To find out which biaxial strain in the (0001) plane brought the density of GaIn3Se3S (P3m1) to 5.150 g/cm³ (within 0.010 g/cm³), I did a series of calculations in Quantum ESPRESSO with PBE+D3(BJ). The calculations could only be run at -2, -1, 0, +1 and +2 %.

The first run, at 0 %, gave 5.194 g/cm³. The result so far was too high, and stretching a crystal usually lowers its density. That pointed to +2 % as the next setting, which gave 5.056 g/cm³. From a linear estimate based on the last two runs, the target lay at about +0.6 %. I used +1 %, the nearest setting available, and got 5.121 g/cm³. The search ended without a match. 5.150 g/cm³ lay between the results for the neighbouring settings 0 % and +1 %, yet both missed it by more than the tolerance. I reported +1 %, which gave 5.121 g/cm³, as the closest. Linear interpolation between the two put the target at roughly +0.6 %.